We want the share of Sc replaced by Al at which YSc5N6 (C2/m) has a volume per atom of 12.01 Å³, give or take 0.10 Å³. The runs below use r2SCAN in VASP. Only the following settings are available for the runs: 0, 20, 60, 80 and 100 %.

Starting at 20 %, the run gives 11.55 Å³. This falls short of the target. To find out which way to move, the next run is at 80 %, and it comes out at 10.07 Å³.

From the last two results, a straight line hits the target at roughly 1 %. The nearest setting, 0 %, gives 12.01 Å³. That meets the target within the tolerance, and the search ends here.

Below is a summary of every calculation mentioned above, listed in the order it was done.

```
share replaced (%),volume per atom (Å³)
20,11.55
80,10.07
0,12.01
```